Among 11 lead-doped crystals, we look for one with a change in volume per atom of 5.06 %, within 0.20 %. The change in volume per atom is calculated with EAM in LAMMPS for one candidate after another.

We start from values of distance to the site's neighbours that were already calculated for every candidate:

```
candidate	crystal structure	defect	mean distance to neighbours (Å)
Ag6Au7	R-3m	Pb-doped, cell of 52 atoms	3.21
Cu	fcc	Pb-doped, cell of 27 atoms	2.68
AuPt7	Fm-3m	Pb-doped, cell of 32 atoms	2.95
PdPt	R-3m	Pb-doped, cell of 32 atoms	2.89
Al2Pt	antifluorite	Pb-doped, cell of 24 atoms	2.79
Mg5Al3	Amm2	Pb-doped, cell of 64 atoms	3.16
Al	P6_3/mmc	Pb-doped, +2% biaxial strain in the (0001) plane, cell of 36 atoms	3.03
AlPt3	Cu3Au type	Pb-doped, cell of 32 atoms	2.92
W	bcc	Pb-doped, cell of 54 atoms	2.86
AgAu3	Cu3Au type	Pb-doped, cell of 32 atoms	3.00
Al5Cu	P-3m1	Pb-doped, cell of 24 atoms	2.92
```

We let earlier results for lead-doped crystals guide the choice. In those, a larger distance to the site's neighbours mostly came with a smaller change in volume per atom.

Starting with Pb-doped AgAu3, we obtain 2.40 %.

This is too low, so we turn to a crystal with a smaller distance to the site's neighbours: Pb-doped Al2Pt, whose distance to the site's neighbours is 2.79 Å. It gives 5.13 %.

This crystal meets the requirement, which completes the search.